# Finding the strain along [1-100] under uniaxial stress that gives Ba2TiNbS6 (P-3m1) a desired volume per atom

Suppose we need the volume per atom of Ba2TiNbS6 (P-3m1) to be 22.26 Å³, within 0.01 Å³. Calculations with PBEsol in VASP tell us which strain along [1-100] under uniaxial stress achieves this. Calculations are available only at the following settings: -2.4, -1.6, -0.8 and 0 %.

We begin at 0 % and obtain 22.36 Å³. The value so far is too high. Since stretching a crystal usually gives it more volume, the next setting to try is -0.8 %, which gives 22.26 Å³. This is within the tolerance, so the search ends here after two runs.